**Tuning the mean nearest-neighbour distance of NbV2MoS6 (R3) by biaxial strain in the (0001) plane**

The task is to locate the biaxial strain in the (0001) plane for which the mean nearest-neighbour distance of NbV2MoS6 (R3) equals 2.382 Å, with a tolerance of 0.001 Å. All runs use MACE-MPA-0 in MACE 0.3.16. Calculations are available only at 0, +0.5, +1 and +1.5 %, so the question can be answered only for these settings.

The search begins at +1 %, where the result is 2.392 Å. Given that stretching a crystal usually moves its atoms apart, and that the present value is too high, the setting +0.5 % follows. Its result is 2.387 Å. From a straight line through the latest two points, the target is expected at about 0.00 %. The next run therefore uses 0 %, the closest available setting, and yields 2.382 Å. Since the target of 2.382 Å is met within the tolerance, the search stops here.